**HfPbSO2 (P4/mmm): the pressure needed for a target lattice parameter a**

Calculations with LDA in ABINIT determine at which pressure the lattice parameter a of HfPbSO2 (P4/mmm) reaches 4.006 Å, to within 0.004 Å. Calculations are available only at 0, 3, 6, 9 and 12 GPa.

Run one, at 0 GPa: 4.047 Å.

The current value is too high, and pressure usually shortens the lattice parameters. This points to 6 GPa as the next setting. It gives 4.007 Å.

The result lies close enough to 4.006 Å, within the tolerance, and the search is complete.